# Finding the pressure that gives MnFe3CoNi3 (Pmm2) the wanted lattice parameter b

The question is simple to state: what pressure gives MnFe3CoNi3 (Pmm2) a lattice parameter b of 8.09 Å, to within 0.01 Å? Calculations with MACE-MPA-0 in MACE 0.3.16 provide the answer. I can only run the calculation at the following settings: 0, 3, 6 and 9 GPa.

I start with a run at 6 GPa and obtain 8.04 Å. My result is too low at this point. Since pressure usually shortens the lattice parameters, the next setting should be 0 GPa. It gives 8.14 Å. A straight line through the last two runs reaches the target at about 3.0 GPa. The nearest setting available is 3 GPa, which gives 8.09 Å. That is close enough to the target of 8.09 Å, and I stop after three runs.